## The biaxial strain in the (001) plane required for a set in-plane stress in Ni2SiGe (Pmc2_1)

Problem: find the biaxial strain in the (001) plane for which the in-plane stress of Ni2SiGe (Pmc2_1) equals 3.52 GPa within a tolerance of 0.60 GPa. Calculations use PBEsol in the unnamed code. Consider only -3, -1.5, +1.5 and +3 %, since runs at any other setting are not possible here.

We begin at +3 % and obtain 6.71 GPa.

The value so far is too high. Since more stretching needs more tensile stress, the next setting is +1.5 %. It gives 3.75 GPa.

The result is within the tolerance of the target value, so no further run is needed. The search took two runs.